I used r2SCAN in VASP to find which of 16 crystals of space group C2/m that contain carbon reaches a density of 13.24 g/cm³. The tolerance was 0.50 g/cm³, and each run covered one candidate. This table lists the known mean atomic mass of every candidate.

```json
[
  {"candidate": "Ta2CN", "mean atomic mass (u)": 97.0},
  {"candidate": "CaC2", "mean atomic mass (u)": 21.4},
  {"candidate": "ZrTa6C7", "mean atomic mass (u)": 90.1},
  {"candidate": "Ti6C5", "mean atomic mass (u)": 31.6},
  {"candidate": "Si3C2", "mean atomic mass (u)": 21.7},
  {"candidate": "Ti2VCrC4", "mean atomic mass (u)": 30.8},
  {"candidate": "Zr3HfC4", "mean atomic mass (u)": 62.5},
  {"candidate": "HfV3C4", "mean atomic mass (u)": 47.4},
  {"candidate": "HfTa3C2", "mean atomic mass (u)": 124.2},
  {"candidate": "ZrTa3C2", "mean atomic mass (u)": 109.7},
  {"candidate": "TaNbVC3", "mean atomic mass (u)": 60.1},
  {"candidate": "HfTa2W2C5", "mean atomic mass (u)": 96.8},
  {"candidate": "HfTiNb2C4", "mean atomic mass (u)": 57.5},
  {"candidate": "Ta3NbC2", "mean atomic mass (u)": 110.0},
  {"candidate": "Hf5TiC2N4", "mean atomic mass (u)": 85.0},
  {"candidate": "Zr2CN", "mean atomic mass (u)": 52.1}
]
```

Among crystals of space group C2/m that contain carbon, a higher mean atomic mass mostly goes with a higher density. That is what earlier results show. It guided my choice here.

The first candidate is TaNbVC3. Its density comes out as 9.51 g/cm³.

The result is below the target. I moved to a crystal with a higher mean atomic mass, Hf5TiC2N4 with 85.0 u. It comes out at 12.28 g/cm³.

A straight line through the last two points suggests a mean atomic mass of about 93.6 u. So I took HfTa2W2C5, at 96.8 u, the closest remaining match. That gives 14.51 g/cm³.

From the last two runs, a linear estimate gives a mean atomic mass of roughly 90.1 u. ZrTa6C7 has 90.1 u, the nearest of those left. The result is 13.14 g/cm³.

This is the one. The search among the crystals stops here.